Which strain along [100] under uniaxial stress gives Ni4CuAgSn2 (P4/mmm) a uniaxial stress of 0.233 GPa, within 0.030 GPa, is determined here by calculations with PET-OMat-S in UPET. Runs could be performed at -1, -0.5, +0.5 and +1 % and at no other settings.

The first run, at -0.5 %, gives -0.186 GPa.

Here the value was too low, and more stretching needs more tensile stress. The next setting chosen on that basis was +1 %, giving 0.298 GPa.

The runs at -0.5 % and +1 % lie on either side of the target. At +0.5 %, between them, the value is 0.145 GPa.

The search therefore ends without a match. Its closest result is 0.298 GPa, obtained with +1 %. The target of 0.233 GPa lies between the results for +0.5 % and +1 %, and a straight line through them would reach it at roughly +0.79 %.